Our aim is a minimum direct gap of 4.33 eV for BeTe (zinc blende), within 0.01 eV. The setting to vary is the biaxial strain in the (001) plane, and each run is an HSE06@PBE calculation in GPAW. All calculations start from structures relaxed earlier with PBEsol. Runs can be done at 0, +0.75, +1.5 and +2.25 %, but not at any setting in between or beyond.

We start at 0 % and get 4.44 eV. Starting at one end of the range gave a value above what we want. From here the search can only go one way, so we try +1.5 %. The result is 4.33 eV. That falls close enough to 4.33 eV, and the search is done.